The search here runs through 8 films that contain cadmium, looking for an electron affinity of 3.876 eV within 0.020 eV. Each candidate is calculated in turn with r2SCAN+D4, using VASP. The atoms sit where a prior relaxation with r2SCAN placed them. Previous calculations supply the band gap for all of the candidates, collected here.

```
candidate       crystal structure    film  band gap (eV)
MgCdS2(11-20)                 R3m   8.1 Å            2.9
CdP2(010)                  Pna2_1  11.0 Å            1.1
HgCdTe2(110)               Pmc2_1  11.9 Å            1.1
CdTe(10-10)              wurtzite  11.9 Å            1.7
ZnCd2SeS2(100)              I-4m2   8.1 Å            1.9
Cd2TeSe(100)               P4/nmm   8.3 Å            1.3
CsCdBr3(10-10)           P6_3/mmc  19.8 Å            3.7
CdSe(10-10)              wurtzite   3.7 Å            2.1
```

Previous results offer a hint for films that contain cadmium: where the band gap is larger, the electron affinity is mostly smaller.

The search starts with HgCdTe2(110), which gives 4.221 eV. Too high, then. Next is CdTe(10-10), whose band gap of 1.7 eV is larger, and it yields 3.882 eV. This is the crystal the search was looking for, found after two runs.